Target: a uniaxial stress of -2.898 GPa for ZrTiO4 (I-4m2), within 0.600 GPa. Variable: strain along [001] under uniaxial stress. Method: rigid-ion Morse in LAMMPS. The settings at which a run can be performed are -3, -1.5, +1.5 and +3 %, and no intermediate values are available.

At -3 %, the first calculation yields -6.023 GPa. The current value is too low. Since more stretching needs more tensile stress, the next run moves to +1.5 %, which gives 2.725 GPa. Fitting a straight line to the last two results puts the target near -1.4 %. The run is made at -1.5 %, the nearest available setting, and gives -2.925 GPa. The result matches -2.898 GPa within the tolerance. The search ends here.